The aim is to find which of 10 crystals of space group R-3m has a density of 7.065 g/cm³, within 0.300 g/cm³. The density is calculated for one candidate at a time, with r2SCAN in the unnamed code.

The table below gives the known mean atomic mass for every candidate.

| candidate | mean atomic mass (u) |
|---|---|
| Zr | 91 |
| Ca2SeO | 44 |
| ZnSnN2 | 53 |
| Tl | 204 |
| AlNi | 43 |
| LuGaN2 | 68 |
| Os | 190 |
| MnO | 35 |
| RbAgBr2 | 88 |
| Zr3N2 | 60 |

Earlier results for crystals of space group R-3m point to a relation between mean atomic mass and density. A higher mean atomic mass mostly comes with a higher density. The search is guided by this relation.

The search starts with LuGaN2, which gives 9.965 g/cm³. Since the result lies above the target, a crystal with a lower mean atomic mass is taken next: MnO, at 35 u, which gives 5.483 g/cm³. A straight line through the last two results puts the target at a mean atomic mass of about 47 u. Of the crystals left, Ca2SeO comes nearest (44 u) and gives 3.756 g/cm³. Contrary to expectation, Ca2SeO lies further from the target. This shows that the mean atomic mass alone does not decide the outcome. A result that is too low calls for a higher mean atomic mass. The candidate Zr3N2 has 60 u. It yields 6.884 g/cm³. With this result, the target of 7.065 g/cm³ is met within the tolerance. The crystal sought has thus been found.